### The mean nearest-neighbour distance of MgTe (P6_3mc) as a function of pressure

At which pressure does the mean nearest-neighbour distance of MgTe (P6_3mc) reach 2.801 Å, within 0.007 Å? This is answered here by calculations with PBE in VASP. For reference, the available settings are 0, 1.5, 3 and 4.5 GPa, and no others.

The first run, at 0 GPa, gives 2.817 Å.

The current value is too high. From physics, pressure usually brings the atoms closer together, so the search steps to 1.5 GPa. This gives 2.780 Å.

No setting meets the target of 2.801 Å. The neighbouring settings 0 GPa and 1.5 GPa give results on either side of it, and both fall outside the tolerance. Of these, 0 GPa comes closest at 2.817 Å. Interpolating linearly, the target would be reached at about 0.6 GPa.